We look for the pressure that brings the change in volume per atom of Al4GaAsP4 (R3m) to -2.4 % within 0.3 %, using r2SCAN in the unnamed plane-wave code. Runs are possible at 2, 4, 6 and 8 GPa, and at no other setting.

A first run at 6 GPa returns -5.9 %.

This falls short of the target, and one point cannot tell the direction. A second run at 8 GPa gives -7.5 %.

The linear estimate from the last two runs points to about 1.6 GPa. We run at 2 GPa, the closest available setting, and obtain -2.2 %.

This meets the target: at 2 GPa, the value is -2.2 %, close enough to -2.4 % after three runs.